Setting the in-plane stress of GaGe3BiTe6 (R3m) by adjusting the biaxial strain in the (0001) plane

Using VASP at the rev-vdW-DF2 level, I search for the biaxial strain in the (0001) plane that brings the in-plane stress of GaGe3BiTe6 (R3m) to 0.7 GPa, with a tolerance of 0.1 GPa. For this question I was limited to -2.4, -1.2, +1.2 and +2.4 %.

My first run, at -1.2 %, gives -0.8 GPa. At this point my result was too low. It is known that more stretching needs more tensile stress, so the next setting I chose was +1.2 %, and it yielded 0.7 GPa. The result agrees with 0.7 GPa within the tolerance, which concluded the search. In total I made two runs.